# Selecting from crystals of space group R-3m by maximum zone-centre phonon frequency without LO shift

Using MACE 0.3.16 with MACE-MPA-0, candidates from 10 crystals of space group R-3m are calculated one by one until one has a maximum zone-centre phonon frequency without LO shift of 233.40 cm⁻¹ within 10.00 cm⁻¹. Known values of the mean nearest-neighbour distance, from earlier calculations, for each candidate:

```
candidate   mean nearest-neighbour distance (Å)
SiGe                                       2.40
LiSbO2                                     2.35
Ca8ZnSnO10                                 2.39
ThP2C                                      1.99
Pd2Pt3                                     2.79
TiNiSi4                                    2.38
MgGa2As2                                   2.57
In2Ni3Cu3                                  2.58
Zr2TiNb2N5                                 2.22
ZrMoN2                                     2.24
```

Guiding the choice is a trend from earlier results for crystals of space group R-3m: those with a larger mean nearest-neighbour distance mostly have a lower maximum zone-centre phonon frequency without LO shift.

1. For SiGe, the first candidate, the maximum zone-centre phonon frequency without LO shift is 401.27 cm⁻¹.
2. Since the result exceeds the target, MgGa2As2 follows, with a larger mean nearest-neighbour distance of 2.57 Å, and yields 236.80 cm⁻¹.

That matches the target of 233.40 cm⁻¹, so this is the crystal the search was looking for. Total: two runs.